The question is at which number of layers the band gap of Ge2SeS (P2_1/m) equals 1.09 eV, to within 0.01 eV. It is answered by rev-vdW-DF2 calculations carried out in VASP 6.6.1. Runs are available only at the following settings: 1, 2, 3 and 4 layers.

At 2 layers, the calculated value is 1.13 eV. This is above the target. One run does not show in which direction to move, so a second run is made at 3 layers. It gives 1.09 eV. The tolerance is met. No further runs are made.